The aim is to find the strain along [010] under uniaxial stress at which WSeS (Cm) has a volume per atom of 18.17 Å³, within 0.03 Å³. Method: GFN1-xTB in tblite. Calculations can be done at -1.5, 0, +1.5 and +3 % and at no other setting.

At 0 % the result is 17.79 Å³. The value so far is too low. Since stretching a crystal usually gives it more volume, the next setting is +3 %. It gives 18.15 Å³. The result lies within the tolerance, so no further run is needed.